The study searches 10 crystals of space group Pmm2 that contain silicon for one with a Sommerfeld coefficient of 1.65 mJ/(K²·mol of atoms), within 0.02 mJ/(K²·mol of atoms). We compute the Sommerfeld coefficient for one candidate after another, using PBEsol+DMFT in w2dynamics. The structures come from a prior relaxation with r2SCAN. The calculations assume a paramagnet at 600 K.

The table below lists the quasiparticle mass enhancement of every candidate from earlier calculations.

\begin{tabular}{lr}
\hline
candidate & mass enhancement \\
\hline
Ti2WMoSi4 & 1.1 \\
Ti2NbWSi4 & 1.1 \\
WMoSiC & 1.1 \\
NbWSiC & 1.0 \\
NbV2WSi4 & 1.2 \\
Ti2VWSi4 & 1.2 \\
VWSiC & 1.2 \\
Ti2TaWSi4 & 1.1 \\
Ta2NbWSi4 & 1.0 \\
HfTi2WSi4 & 1.1 \\
\hline
\end{tabular}

Among crystals of space group Pmm2 that contain silicon, a larger quasiparticle mass enhancement mostly goes with a larger Sommerfeld coefficient, according to earlier results. The search uses this to pick the next candidate.

We begin with NbWSiC, which gives 1.11 mJ/(K²·mol of atoms). Since the value lies below the target, we choose a larger quasiparticle mass enhancement and calculate NbV2WSi4 (1.2), which gives 1.67 mJ/(K²·mol of atoms). This crystal meets 1.65 mJ/(K²·mol of atoms), and the search concludes.